At which pressure does the lattice parameter c of ReMoS4 (P-6m2) reach 11.4341 Å, within 0.0200 Å? We answer this with PBE+D3(BJ) calculations in GPAW. The workflow accepts only 0, 2, 4 and 6 GPa as settings, so the answer has to come from this list.

At 4 GPa, the first calculation yields 11.5602 Å. The current value is too high. Physics tells us that pressure usually shortens the lattice parameters. On that basis we pick 6 GPa next and get 11.4415 Å. That is within the tolerance, so no further runs are needed.